Calculations with GLLB-SC in GPAW 26.7.0 were used to find the biaxial strain in the (11-20) plane at which the minimum direct gap of Tl9Sb2AsS9 (P3m1) came to 2.94 eV, to within 0.01 eV. The geometries used here came from an earlier relaxation with PBE. Runs were available for 0, +1, +2 and +3 %, and only for these.

Starting at 0 %, the calculation returned 2.89 eV.

The first run used a setting at one end of the range and gave a value that was too low. The search therefore moved to the only side left and tried +1 %, which gave 2.94 eV.

The search ended here, since the result was within the tolerance.